## Finding the biaxial strain in the (001) plane that gives Mg3FeSi2O8 (Pmc2_1) a target volume per atom

The search looks for the biaxial strain in the (001) plane that brings the volume per atom of Mg3FeSi2O8 (Pmc2_1) to 10.367 Å³ within 0.020 Å³, using PBEsol calculations in VASP. Only the settings -1, 0, +1 and +2 % are available for runs.

A first run at 0 % yields 10.471 Å³. It is known that stretching a crystal usually gives it more volume. As the value so far is too high, -1 % is chosen next and yields 10.357 Å³. This meets the target 10.367 Å³ within the tolerance. The search ends here, after two runs.